The task is to find, among 11 crystals of space group P-43m, one whose electronic permittivity is 5.2 within 0.2. The electronic permittivity comes from PBEsol calculations in VASP, run for one candidate at a time.

Earlier calculations already provide the band gap of all candidates:

```
candidate  band gap (eV)
LiPF4                3.3
Mg3ZnSe4             2.1
Mg3ZnTe4             1.8
TaCu3Te4             1.0
Hf3SnO8              3.9
Na7LiO4              2.1
VCu3Se4              0.8
Li3TaS4              3.2
Be4TeSe3             1.9
K4SnO4               2.6
K4SnS4               1.9
```

Among crystals of space group P-43m, a larger band gap has mostly gone with a lower electronic permittivity in earlier results, so the next candidate is chosen accordingly.

The first candidate is Li3TaS4, with an electronic permittivity of 3.1. That is too low, so the next pick has a smaller band gap: Mg3ZnSe4, with 2.1 eV. It gives 5.3. The value is acceptably close to 5.2, which makes this crystal the answer.